A bulk modulus of 58.3 GPa, within 0.8 GPa, is wanted from one of 12 crystals of space group P3m1 that contain arsenic. Calculations with PET-OMat-S+D3(BJ) in UPET test the candidates one after another.

Earlier calculations give the formation energy of each candidate:

| candidate | formation energy (eV/atom) |
|---|---|
| Ga5InAs6 | -0.2485 |
| Al2Ga4Sb3As3 | -0.1846 |
| Ga4In4Sb4AsP3 | -0.1380 |
| Ga2InAs3 | -0.2236 |
| Al2SbAs | -0.1926 |
| Al3As2P | -0.4578 |
| Ga5InBi3As3 | -0.0168 |
| Ga4In2Sb3As3 | -0.1385 |
| Ga5InAs3P3 | -0.2986 |
| Ga4B2Sb3As3 | 0.2195 |
| Al2Ga4As3P3 | -0.3823 |
| AlGa2In3As6 | -0.2147 |

For crystals of space group P3m1 that contain arsenic, earlier results show that a higher formation energy mostly goes with a lower bulk modulus. This guides the choice.

First comes Al3As2P, with a result of 77.6 GPa. Since the value is too high, the next candidate has a higher formation energy. That is Ga5InBi3As3, with -0.0168 eV/atom. Its result is 48.8 GPa. The last two results, joined by a straight line, point to a formation energy of about -0.1623 eV/atom. Nearest among the remaining crystals is Al2Ga4Sb3As3, with -0.1846 eV/atom. Its result is 58.6 GPa. So this crystal is the one. The search took three runs.